Sought is the share of Te replaced by S at which BeTe (zinc blende) has a density of 4.884 g/cm³, within 0.090 g/cm³. Calculations with PBEsol in Quantum ESPRESSO 7.5 are used. Runs are restricted to 0, 25, 50, 75 and 100 %, and no other settings can be used.

At 100 %, a value of 2.411 g/cm³ is obtained. With the end of the range already tried and found too low, the remaining settings all lay on one side. Of these, 75 % was chosen next. It gave 3.376 g/cm³. From a straight line through the last two results, the target is expected at about 36 %. The run at 25 %, the nearest possible, gives 4.706 g/cm³. The last step went the right way but not far enough, so 0 % is tried next. It gives 5.147 g/cm³. The target of 4.884 g/cm³ is bracketed by the adjacent settings 0 % and 25 %, neither of which is close enough. The best available result is therefore 4.706 g/cm³, from 25 %. A straight line between the two results reaches 4.884 g/cm³ at approximately 15 %.